We want a crystal with a net spin moment per atom of 0.83 μB, to within 0.07 μB, from a list of 14 crystals that contain copper. The calculations, with WC in SIESTA 5.4.2, go one candidate at a time. The crystal structures used here had been relaxed beforehand with a different method, PBE.

Earlier calculations already provide the density of states near the Fermi level of each candidate, as listed below.

| candidate | structure | DOS within 0.2 eV of the Fermi level (states/eV per atom) |
|---|---|---|
| TaCo2Cu | P4/mmm | 0.7 |
| Fe2Ni5Cu3 | P4/mmm | 1.0 |
| Mg2CuO3 | Immm | 0.5 |
| Al2CoCu | R3m | 0.8 |
| CoNi2Cu2 | I4/mmm | 1.3 |
| MnCuP | P4/nmm | 0.3 |
| Fe4Ni2Cu | R-3m | 1.0 |
| Co3Cu5Ru2 | P-6m2 | 0.8 |
| AlCoCu | P3m1 | 0.9 |
| Fe5CuPt2 | Cmmm | 0.8 |
| NiCuF4 | Cmmm | 0.8 |
| MnCu2SnS4 | I-42m | 0.1 |
| CdCuC2O6 | R-3 | 0.5 |
| Zn2CdCuO4 | Amm2 | 0.5 |

The choice of candidates is guided by what earlier results show for crystals that contain copper: a higher density of states near the Fermi level usually comes with a larger net spin moment per atom.

1. First in line is MnCu2SnS4, with a result of 0.61 μB.
2. The result is below the target. Turning to a crystal with a higher density of states near the Fermi level, we pick MnCuP (0.3 states/eV per atom) and get 0.00 μB.
3. Against expectation, the result for MnCuP is further from the target than before. The density of states near the Fermi level is only part of the story, and the search proceeds. Since the value falls short, the search moves to TaCo2Cu, whose density of states near the Fermi level of 0.7 states/eV per atom is higher. It gives 0.00 μB.
4. This is too low, so the next candidate should have a higher density of states near the Fermi level: Fe2Ni5Cu3, with 1.0 states/eV per atom. It gives 0.81 μB.

That result lies within the tolerance, which makes this crystal the one being sought. The search ends after four runs.